The task is to find the biaxial strain in the (100) plane at which the density of Pt4Si3Ge (Pm) reaches 12.41 g/cm³, to within 0.02 g/cm³. Calculations with PET-OMat-S in UPET 0.3.1 are used to answer it. The settings that can be calculated are -2.4, -1.2, 0, +1.2 and +2.4 %. Values in between cannot be run.

We began at -2.4 %, which gives 12.60 g/cm³. With the current result too high, the search moves to 0 %, because stretching a crystal usually lowers its density. The new value is 12.40 g/cm³. That lies within tolerance, and no further runs are needed. For exactly 12.41 g/cm³, interpolation between the runs gives a setting of about -0.12 %.